The aim was to find the biaxial strain in the (001) plane at which the strain normal to the plane of SnTe (rock salt) reached 0.179 % within 0.030 %. This was determined from MACE-MPA-0 calculations in MACE 0.3.16. The grid of settings comprised -2, -1, +1 and +2 % only.

The search began at +1 %, where the value was -0.172 %. Because a crystal that is stretched in a plane usually gets thinner across it, and the result up to that point was too low, -1 % was chosen next. It gave 0.159 %. This lay close enough to the target of 0.179 %, and the search stopped after two runs.